We search 17 crystals that contain sulfur for one whose band gap equals 4.678 eV within 0.100 eV. Each candidate in turn gets a calculation with PBE0@PBE in GPAW. PBEsol provides the relaxed crystal structures that these calculations start from.

For every candidate, we already know the mean atomic mass, listed here:

| candidate | structure | mean atomic mass (u) |
|---|---|---|
| Sb4SeS5 | P2_1/m | 73 |
| ZnSiS3 | Cc | 38 |
| Zn2SeS | Pmc2_1 | 60 |
| Zn6SeS5 | P-4m2 | 53 |
| MgZn4CdS6 | C2 | 49 |
| Zn3Cd3SeS5 | Cm | 64 |
| Mg4TeSe2S | Pmm2 | 52 |
| BaMg3S4 | Pm-3m | 42 |
| Zn6TeSe3S2 | C2 | 68 |
| ZnCd3S4 | Cm | 66 |
| CdZnS2 | Cm | 60 |
| GeS2 | I-42d | 46 |
| LiSbS3 | R3c | 45 |
| Zn2TeS | P3m1 | 73 |
| Mg3ZnS4 | Cm | 33 |
| ZnS | P6_3mc | 49 |
| InS | Pnnm | 73 |

Among crystals that contain sulfur, a higher mean atomic mass mostly goes with a smaller band gap, as earlier results show. The search uses this to choose its candidates.

1. For GeS2, the first candidate, the calculated band gap is 4.142 eV.
2. Since the value is too low, we choose ZnSiS3, with a lower mean atomic mass of 38 u. The calculation gives 4.291 eV.
3. Too low, so we pick a crystal with a lower mean atomic mass, namely Mg3ZnS4 at 33 u. It yields 4.705 eV.

So the search ends here, with the crystal it looks for.